We look for the strain along [001] under uniaxial stress at which VNiCu (Imm2) has a Fermi velocity of 3.78 ×10⁵ m/s. A difference of 0.02 ×10⁵ m/s is allowed. The runs use LDA in the unnamed code. We can only run the calculation at -3, -1.5, 0, +1.5 and +3 %. No other settings are available.

Our first calculation is at -1.5 %. It yields 3.74 ×10⁵ m/s. This is too low. One run does not show which way to go, so we try +1.5 %. It gives 3.53 ×10⁵ m/s. That step made things worse. We go the other way, to -3 %, which gives 3.79 ×10⁵ m/s. The value matches 3.78 ×10⁵ m/s within the tolerance, and no further run is needed.